Searching among crystals that contain niobium for a chosen shear modulus

Suppose we need a crystal with a shear modulus of 20.8 GPa, within 4.0 GPa, from a set of 11 crystals that contain niobium. Calculations with PET-OMAD-S in UPET are done for one candidate after another.

The following table gives the volume per atom of the candidates, as found in earlier calculations.

```
candidate      structure  volume per atom (Å³)
TiNbC2              P2/m                10.465
NbMo2               Fmmm                15.979
TiNbAl12W2          Pmmm                15.178
TaNb4CN4           P-6m2                10.784
TaNbC2            P4/mmm                10.981
Hf4TiTaNb2Si8       Cmmm                16.200
ZrNbPd2Si4            Pm                15.347
BaSrNbAlO6         F-43m                12.148
Ta2NbC3             Immm                10.974
RbNbS3              Amm2                23.518
TaNbBi2               Pc                22.414
```

Since earlier results for crystals that contain niobium show that a larger volume per atom mostly goes with a lower shear modulus, this trend serves as a guide in the search.

For Hf4TiTaNb2Si8, the first candidate, the result is 46.0 GPa. Being above the target, this points to a larger volume per atom, so we try TaNbBi2 at 22.414 Å³. It yields 42.6 GPa. The result is too high. Following the rule of thumb, we pick RbNbS3, which has a larger volume per atom of 23.518 Å³, and obtain 19.3 GPa. It matches the target of 20.8 GPa, and the search stops with this crystal.